Calculations with CHGNet 0.3.0 in the chgnet package are used to find, among 10 crystals that contain platinum, one whose Debye temperature equals 115.48 K within 7.00 K. One candidate is calculated at a time.

The following table gives the known mean atomic mass for all candidates.

| candidate | structure | mean atomic mass (u) |
|---|---|---|
| MnPt3 | Cu3Au type | 160.0 |
| Pt3Sn | Cu3Au type | 176.0 |
| PtRu2 | CdI2 type | 132.4 |
| PtTeS | F-43m | 118.2 |
| Be5Pt | F-43m | 40.0 |
| Au3Pt | Cu3Au type | 196.5 |
| AlPt3 | Cu3Au type | 153.1 |
| InPt3 | Cu3Au type | 175.0 |
| GaPt3 | Cu3Au type | 163.7 |
| PtSi2 | Pnnm | 83.8 |

The search draws on a tendency seen in earlier results for crystals that contain platinum, where those with a higher mean atomic mass mostly have a lower Debye temperature. The first calculation, for PtRu2, yields 290.21 K. As the result exceeds the target, the next candidate should have a higher mean atomic mass. Au3Pt, with 196.5 u, yields 99.74 K. On a straight line through the last two points, the target corresponds to a mean atomic mass of approximately 191.2 u. The nearest remaining crystal, Pt3Sn (176.0 u), gives 116.46 K. The result is close enough to 115.48 K, so this is the crystal that was looked for. The search took three runs.